### Determination of the pressure at which HfO2 (P2_1/c) attains a given static permittivity

For HfO2 (P2_1/c), the static permittivity depends on the pressure. The aim is to find the setting that gives 17.5 within a tolerance of 0.1, and PBEsol calculations in VASP are used for this. Calculations can be carried out at the following settings only: 0, 3, 6 and 9 GPa.

The first run, at 6 GPa, gives 16.8. This is too low, and from a single run the direction of the next step cannot be known. A second run is therefore made at 3 GPa, giving 17.1. From a linear estimate based on the last two results, the target should be reached near -1.0 GPa. The run is therefore made at 0 GPa, the closest setting available, and 17.5 is obtained. Since this lies within the tolerance, no further run is needed.